The aim is to find, among 10 crystals of three elements, a crystal whose maximum zone-centre phonon frequency without LO shift is 234.74 cm⁻¹ within 10.00 cm⁻¹. We use PBE+D3 in SIESTA and calculate one candidate at a time.

Here are the mean nearest-neighbour distances of the candidates, from calculations done before.

| candidate | structure | mean nearest-neighbour distance (Å) |
|---|---|---|
| In2SeS | P-6m2 | 2.629 |
| LiInO2 | I4_1/amd | 2.201 |
| In3BP4 | P-43m | 2.256 |
| MgSiN2 | R3m | 1.794 |
| Mg3AsP | Pmm2 | 2.619 |
| Na6CdBr8 | Fm-3m | 2.902 |
| Zn2TeSe | P3m1 | 2.530 |
| CsNaF2 | P4/mmm | 2.800 |
| GaInS2 | R3m | 2.468 |
| Mg2PCl | R3m | 2.482 |

In earlier results for crystals of three elements, a larger mean nearest-neighbour distance usually came with a lower maximum zone-centre phonon frequency without LO shift. The search makes use of this.

We start with Mg3AsP, which gives 369.90 cm⁻¹.

The result is above the target. Next is CsNaF2, with a larger mean nearest-neighbour distance of 2.800 Å, which gives 257.42 cm⁻¹.

A linear estimate from the last two results places the target near a mean nearest-neighbour distance of 2.836 Å. The closest remaining candidate is Na6CdBr8, with 2.902 Å. It gives 233.85 cm⁻¹.

This crystal is the one we were looking for.